Which of these 11 crystals of space group P-6m2 has a Debye temperature of 471.95 K, within 20.00 K? I calculated the Debye temperature one candidate at a time with PBEsol in the unnamed code. Earlier calculations give the mean nearest-neighbour distance of every candidate, listed below.

```
candidate,mean nearest-neighbour distance (Å)
In2Ni3Pd,2.53
Nb2SiC,2.35
SrMgSi,2.90
Ta3MoN4,2.20
W2MoN3,2.16
Ba2Ag2BiAs,2.99
LaPtSb,2.86
Sc3AlN4,2.09
Ir3Ru3W2,2.69
TiTaN2,2.15
Mo2BAs,2.34
```

The choice leans on earlier results for crystals of space group P-6m2, where a larger mean nearest-neighbour distance has mostly meant a lower Debye temperature.

1. First candidate: Ta3MoN4. Its Debye temperature comes out at 608.25 K.
2. The result is above the target, so the next candidate should have a larger mean nearest-neighbour distance. In2Ni3Pd has 2.53 Å and comes out at 297.88 K.
3. A linear estimate from the two most recent results suggests a mean nearest-neighbour distance of approximately 2.34 Å. The nearest remaining candidate is Mo2BAs, with 2.34 Å, which yields 557.61 K.
4. The last two results, joined by a straight line, point to a mean nearest-neighbour distance of about 2.40 Å. Among the candidates left, Nb2SiC is nearest, with 2.35 Å, and gives 471.11 K.

This result fits, so this crystal is the answer and the search ends.